Locating the biaxial strain in the (010) plane at which Sb2Se3 (Pnma) attains a given minimum direct gap

Using G0W0@HSE06 in VASP 6.6.1, we determined the biaxial strain in the (010) plane required for the minimum direct gap of Sb2Se3 (Pnma) to equal 1.435 eV within 0.005 eV. Prior to these calculations, all structures were relaxed with HSE06+D3. Runs are available at -3, -2, -1 and 0 % and at no other settings.

At 0 %, the initial run gave a value of 1.494 eV. An extreme setting was used for the first run, and its value exceeded the target. The remaining candidates therefore all lay to one side of it. Moving to -1 % gave 1.446 eV. The value moved towards the target without reaching it. A further calculation at -3 % returned 1.377 eV. As the target lies between the values at -3 % and -1 %, a calculation at -2 % followed. This gave 1.421 eV. Although the target of 1.435 eV is bracketed by the results for -2 % and -1 %, two neighbouring settings, neither lies within the tolerance, so the search stops without a match. The closest result is 1.446 eV, obtained with -1 %. Interpolating linearly, the target would be reached at roughly -1.4 %.